**The band gap of Sr2HfTiO6 (I4/m) as a function of biaxial strain in the (001) plane**

The question for Sr2HfTiO6 (I4/m) is which biaxial strain in the (001) plane puts its band gap at 2.65 eV, allowing 0.01 eV either way. We find out with PBEsol calculations in VASP. The settings available for the runs were 0, +1.2, +2.4 and +3.6 %, and no others.

We start at 0 %, which gives 2.72 eV. Our first run used the outermost setting there is, and the value it gave is too high. That leaves just one side to explore, so we move on to +2.4 %, which yields 2.55 eV. The straight line through the last two points meets the target at roughly +1.0 %. At +1.2 %, the closest available setting, the result is 2.64 eV. That is close enough to the target of 2.65 eV, and the search stops after three runs.

To keep track of them, the runs are listed here in the same order in which they were done.

```
strain (%)  band gap (eV)
0                    2.72
2.4                  2.55
1.2                  2.64
```